Searching crystals of space group C2/m that contain chlorine for a target volume per atom

For 11 crystals of space group C2/m that contain chlorine, the question is which one has a volume per atom of 28.3 Å³, give or take 0.4 Å³. The volume per atom of each candidate is calculated in turn with PET-OMat-S+D3(BJ) in UPET 0.3.1. For each candidate, the table gives the mean atomic mass, which is known beforehand.

| candidate | mean atomic mass (u) |
|---|---|
| CuAsCl4 | 46.71 |
| ZnCd2Cl6 | 55.88 |
| CaCdCl4 | 49.05 |
| CaH2CClO3 | 17.19 |
| CuBiCl4 | 69.05 |
| ScAuCl4 | 63.95 |
| RbAuCl3 | 77.76 |
| Bi4AsTe4Cl | 145.67 |
| ZnCdCl4 | 53.27 |
| Ti2Cd2P3Cl3 | 51.98 |
| CuSbCl4 | 54.52 |

For crystals of space group C2/m that contain chlorine, earlier results suggest that the volume per atom is mostly larger where the mean atomic mass is higher. Candidates are chosen with this in mind.

The first candidate is Ti2Cd2P3Cl3, and its volume per atom comes out as 20.5 Å³. Since the value is below the target, a candidate with a higher mean atomic mass is chosen: RbAuCl3, at 77.76 u. Its result is 29.3 Å³. A linear estimate from the last two results gives a mean atomic mass of about 74.83 u. With 69.05 u, CuBiCl4 is the closest of the remaining crystals, and it yields 25.2 Å³. After three runs, the search ends without a match. Judging from the computed results and the search rule, the mean atomic mass of the wanted crystal is expected to lie between 69.05 u and 77.76 u. No remaining candidate has a mean atomic mass in that interval. The closest result was that of RbAuCl3, with 29.3 Å³.